For CoSi2 (fluorite), the question is which pressure yields a Fermi velocity of 7.551 ×10⁵ m/s within 0.020 ×10⁵ m/s. Calculations with LDA (VWN), carried out in FLEUR, provide the answer. The structures used here had previously been relaxed with r2SCAN. It should be kept in mind that the calculations were restricted to 0, 5, 10 and 15 GPa.

A first calculation at 15 GPa gives a value of 7.929 ×10⁵ m/s.

Starting from an end setting, the search obtained a value above the target, so only settings on the opposite side remain under consideration. Of these, 5 GPa is taken next and gives 7.689 ×10⁵ m/s.

The last two runs, joined by a straight line, point to roughly -0.7 GPa. At 0 GPa, the closest setting available, the value is 7.546 ×10⁵ m/s.

That result is close enough to the target, so no further runs are needed. In total the search took three runs.